At which strain along [110] under uniaxial stress does the transverse strain of SrTiO3 (cubic perovskite) reach −0.38 %, within 0.05 %? To answer this I ran calculations with PW91 in VASP 6.6.1. The calculations can only be carried out at -2, -1, +1 and +2 %, so the answer is limited to these settings.

I began at −2 %, which gave 0.50 %.

It is known that a crystal that is stretched in one direction usually shrinks across it. As the value was too high, the next run used +1 %, and the result was −0.23 %.

Drawing a straight line through the last two results, one arrives at about +1.6 %. The closest setting available is +2 %, and it gave −0.46 %.

Neither +1 % nor +2 % gives a result within the tolerance, although these two settings are neighbours and their results lie on either side of −0.38 %. Of the two, +2 % comes closest with −0.46 %. Interpolating linearly between them would put −0.38 % at about +1.7 %.

I have collected all of these runs in the following table, in chronological order.

```json
[
  {"strain (%)": -2, "transverse strain (%)": 0.50},
  {"strain (%)": 1, "transverse strain (%)": -0.23},
  {"strain (%)": 2, "transverse strain (%)": -0.46}
]
```